The search covers 13 crystals that contain aluminium and seeks an effective hole mass of 0.447 mₑ, within 0.020 mₑ. The effective hole mass of each candidate is calculated separately with PBE+D3(BJ) in the unnamed plane-wave code. The table below lists the minimum direct gap of every candidate, taken from earlier calculations.

```
candidate       structure  minimum direct gap (eV)
Al6Se5S                Cm                      1.6
Al4Se3S              P3m1                      2.2
Al2SeS2             P-3m1                      0.5
AlInSe2                Cm                      1.2
Al2SbAs              P3m1                      0.4
AlGaTe2              P3m1                      1.0
Al8Te2Se3S3          P3m1                      1.3
Al2SeS              P-6m2                      2.3
Al3Ga5Se8            P3m1                      1.2
AlB3PN3              Pmm2                      1.6
Al2GaIn9Te3Se9       P31m                      0.5
Al4Te2SeS            P3m1                      1.2
AlS                P6_3mc                      2.4
```

The choice of candidates is guided by earlier results for crystals that contain aluminium, in which a larger minimum direct gap mostly coincides with a larger effective hole mass.

Starting with Al3Ga5Se8, the effective hole mass is found to be 0.313 mₑ. The result lies below the target. The search therefore moves to Al6Se5S, whose minimum direct gap is larger at 1.6 eV, and obtains 0.455 mₑ. This crystal fulfils the condition, which concludes the search.